## Matching a target volume per atom within crystals with the rutile structure

Among 13 crystals with the rutile structure, I want one whose volume per atom is 45.3 Å³, within 1.0 Å³. I run PBE in Quantum ESPRESSO 7.5, one candidate after another. I already have the mean atomic mass for each candidate. It is listed here:

| candidate | mean atomic mass (u) |
|---|---|
| GeTe2 | 109.3 |
| NbO2 | 41.6 |
| BeF2 | 15.7 |
| RuO2 | 44.4 |
| MgO2 | 18.8 |
| HfO2 | 70.2 |
| GeS2 | 45.6 |
| SnI2 | 124.2 |
| SnO2 | 50.2 |
| VO2 | 27.6 |
| PbI2 | 153.7 |
| MnO2 | 29.0 |
| GeI2 | 108.8 |

I rely on a trend seen in earlier results for crystals with the rutile structure: a higher mean atomic mass usually means a larger volume per atom.

1. First candidate: RuO2. Result: 10.6 Å³.
2. That is below the target. Next is PbI2, with a higher mean atomic mass of 153.7 u. Result: 47.9 Å³.
3. That is above the target. Next is SnI2, with a lower mean atomic mass of 124.2 u. Result: 45.5 Å³.

This crystal fits, which ends the search.